The aim is to find which of 9 crystals of space group P3m1 has a minimum direct gap of 0.948 eV, within 0.070 eV. The minimum direct gap is calculated with PBEsol+D3 in SIESTA 5.4.2, one candidate at a time. The atomic positions and cell shapes were optimized in advance with another method, r2SCAN. Before the search, the mean atomic mass of all candidates is known. The values are given below.

| candidate | mean atomic mass (u) |
|---|---|
| GaAlP2 | 39.66 |
| GeC | 42.32 |
| Ga5InP6 | 54.11 |
| ZnS | 48.72 |
| GaAlSb2 | 85.06 |
| Zn2SeS | 60.45 |
| GaAlN2 | 31.18 |
| GaAlAs2 | 61.64 |
| Ga5InN6 | 45.62 |

Earlier results for crystals of space group P3m1 show that those with a higher mean atomic mass mostly have a smaller minimum direct gap. This guides the choice of candidates.

Starting with ZnS, the search obtains a minimum direct gap of 2.268 eV. The result lies above the target, so the search turns to GaAlAs2, whose mean atomic mass of 61.64 u is higher. Its calculated value is 0.952 eV. Since this result is within the tolerance of the target value, the search among the candidates is complete.